## Searching among crystals of space group I-4m2 for a given band gap

There are 12 crystals of space group I-4m2 to choose from. We want one whose band gap is 0.29 eV, within 0.06 eV, and we calculate one candidate at a time with LAK in VASP. These results rest on structures relaxed with PBEsol, which is another method than the one used here. Each candidate comes with a known mean atomic mass, as listed here.

\begin{tabular}{lr}
\hline
candidate & mean atomic mass (u) \\
\hline
YSc2GaN4 & 38.07 \\
YInGeSe4 & 84.61 \\
CaMnIrP2 & 69.84 \\
YSc2InN4 & 43.71 \\
YSc2AlN4 & 32.73 \\
GaIn2Sb3 & 110.77 \\
VInSi2O8 & 29.16 \\
Ga2InAs3 & 79.84 \\
Al2InBi3 & 132.62 \\
Al3BiAs2 & 73.30 \\
LaTaO4 & 63.98 \\
Ag2PdPbO4 & 74.17 \\
\hline
\end{tabular}

For crystals of space group I-4m2, earlier results suggest a pattern. Where the mean atomic mass is higher, the band gap is mostly smaller. We let this guide the search.

The search opens with YSc2GaN4, whose band gap turns out to be 1.27 eV. Too high. To bring the value down, we move to a higher mean atomic mass. The next candidate is Al3BiAs2 with 73.30 u, and it gives 1.32 eV. The rule of thumb fails for Al3BiAs2. Its result lies further from the target, so the mean atomic mass does not tell the whole story. We go on. We are above the target, so the next crystal should have a higher mean atomic mass. GaIn2Sb3 fits, with 110.77 u, and gives 0.32 eV. That is close enough to 0.29 eV, and the search ends with this crystal.